## Finding a target mean nearest-neighbour distance among crystals that contain tin

The aim is to find, among 10 crystals that contain tin, one with a mean nearest-neighbour distance of 2.308 Å, to within 0.030 Å. Candidates are calculated one after another with SevenNet-l3i5, using SevenNet.

We already have the mean atomic mass for all candidates, as listed here.

| candidate | mean atomic mass (u) |
|---|---|
| InAg9SnSb (P4mm) | 111 |
| CoRu2Sn (Pm-3m) | 95 |
| Si2GeSn3 (P3m1) | 81 |
| TiSnPb2O6 (I4mm) | 68 |
| ZrSnS3 (R3m) | 61 |
| Ni2PdSn (Heusler) | 86 |
| SnPbSeS (P4/mmm) | 109 |
| Si5Sn (P3m1) | 43 |
| Cs2SnPbBr6 (P4/mmm) | 107 |
| SnPbSO2 (Amm2) | 78 |

Among crystals that contain tin, a higher mean atomic mass has mostly gone with a larger mean nearest-neighbour distance in earlier results. The search uses this to pick candidates. For TiSnPb2O6, the first candidate, the result is 2.113 Å. Below the target. Next is Si2GeSn3, with a mean atomic mass of 81 u, which is higher. The calculation gives 2.565 Å. Through the last two results a straight line suggests a mean atomic mass near 74 u. SnPbSO2, at 78 u, is the nearest of the remaining candidates and gives 2.327 Å. Since this lies within the tolerance, the search ends with this crystal.